A bulk modulus of 227 GPa, with a tolerance of 9 GPa, is to be found among 9 crystals of space group Fd-3m. Each candidate is calculated separately with PBEsol in the unnamed code. The following table lists the previously calculated mean nearest-neighbour distance of each candidate.

```
candidate,mean nearest-neighbour distance (Å)
Ni3O4,1.890
Sc2Zr2O7,2.097
In3Te4,2.884
NbCrN2,2.085
Si2C,2.037
Hf2Sb2O7,2.127
Ni3N4,1.840
Mn2Sb2O7,1.974
Ga3Te4,2.708
```

Since earlier results for crystals of space group Fd-3m show that a lower bulk modulus is mostly found together with a larger mean nearest-neighbour distance, the candidates were chosen accordingly. A first calculation for Mn2Sb2O7 yields 194 GPa. This is too low, so a crystal with a smaller mean nearest-neighbour distance is taken next: Ni3N4, with a mean nearest-neighbour distance of 1.840 Å. It gives 271 GPa. The linear estimate based on the last two points gives a mean nearest-neighbour distance of about 1.917 Å. Among the candidates not yet calculated, Ni3O4 is closest at 1.890 Å. It gives 226 GPa. The result lies within tolerance, so this is the crystal being searched for.